**Finding a target electron affinity among films with (110) faces**

Target: an electron affinity of 0.7 eV, within 0.1 eV, among 13 films with (110) faces. Calculations are HSE06@PBE in GPAW 26.7.0, one candidate per run. The crystal structures had been relaxed with PBEsol before these calculations. The band gap for every candidate is known from previous runs. Here they are:

\begin{tabular}{lrrr}
\hline
candidate & crystal structure & film & band gap (eV) \\
\hline
LiAgCl2(110) & P4/mmm & 5.3 Å & 3.207 \\
Na3Li3I2Cl4(110) & P2/m & 3.5 Å & 4.632 \\
Cs2InAgF6(110) & Fm-3m & 12.7 Å & 4.139 \\
LuNbO4(110) & I4\_1/amd & 7.6 Å & 5.623 \\
BeSe(110) & zinc blende & 7.3 Å & 3.433 \\
GaAgSe2(110) & I-42d & 8.4 Å & 2.368 \\
ZrSnS4(110) & Imma & 7.7 Å & 1.857 \\
GaAlP2(110) & I-42d & 9.6 Å & 1.660 \\
GaAgTe2(110) & I-42d & 8.9 Å & 1.929 \\
ZrPdSn(110) & half-Heusler & 4.5 Å & 0.717 \\
Cs2HfCl6(110) & Fm-3m & 10.9 Å & 5.676 \\
Li2GeO3(110) & Cmc2\_1 & 4.8 Å & 5.116 \\
KF(110) & rock salt & 9.4 Å & 6.639 \\
\hline
\end{tabular}

For films with (110) faces, earlier results suggest that when the band gap is larger, the electron affinity is mostly smaller. That guides my next pick. For Na3Li3I2Cl4(110), the first candidate, the result is 2.3 eV. The result is above the target, so I picked KF(110), with a larger band gap of 6.639 eV. Result: 0.8 eV. That matches 0.7 eV within tolerance, so I have my crystal.